# Volume per atom of SiGeO4 (C2) as a function of strain along [100] under uniaxial stress

The task: find the strain along [100] under uniaxial stress at which the volume per atom of SiGeO4 (C2) comes to 16.42 Å³, within 0.02 Å³. The runs use PBE in VASP. We may pick from -1.2, 0, +1.2 and +2.4 %. No other setting can be run.

Run one is at 0 %. It yields 16.29 Å³. We know that stretching a crystal usually gives it more volume. The current value is too low. This points to +1.2 % as the next setting. The result is 16.42 Å³. It meets the tolerance. In total the search took two runs.